This search targets a Poisson's ratio of 0.4144 (within 0.0030) for ZnO (wurtzite) by varying the pressure. All runs use PBEsol in Quantum ESPRESSO 7.5. Calculations were feasible at 0, 4, 8 and 12 GPa and at no other setting.

At 0 GPa, the first calculation yields 0.3769. My first result, obtained at one limit of the settings, was below the target. With only one direction left to explore, I ran 4 GPa next and obtained 0.3981.

Drawing a straight line through the two most recent results, I place the target at about 7.1 GPa. The calculation at 8 GPa, the closest setting available, yields 0.4162. This matches the target of 0.4144 within the tolerance, so I stopped the search after three runs.